Which of 8 single layers that contain bromine has an electron affinity of 4.02 eV, within 0.06 eV? The electron affinity is calculated with r2SCAN in VASP, one candidate at a time. All calculations start from structures that had been relaxed with PBEsol. Before the search, the band gap of each candidate is known from previous calculations, as listed below.

| candidate | band gap (eV) |
|---|---|
| GeBr2 | 2.7 |
| CdGeBr2Cl4 | 2.6 |
| Na2ReBr6 | 1.9 |
| Na2ReI4Br2 | 1.6 |
| CaMg2Br6 | 5.4 |
| HgGeBr6 | 1.8 |
| BiSbBr6 | 2.9 |
| CdGeBr6 | 1.9 |

Among single layers that contain bromine, a larger band gap mostly goes with a smaller electron affinity, as earlier results show. The search uses this to pick candidates.

For the first candidate, CdGeBr6, the result is 5.35 eV.

Too high, so we move to a larger band gap. For BiSbBr6, with 2.9 eV, the result is 4.05 eV.

Its value matches the target of 4.02 eV within the tolerance, so this is the crystal we were looking for.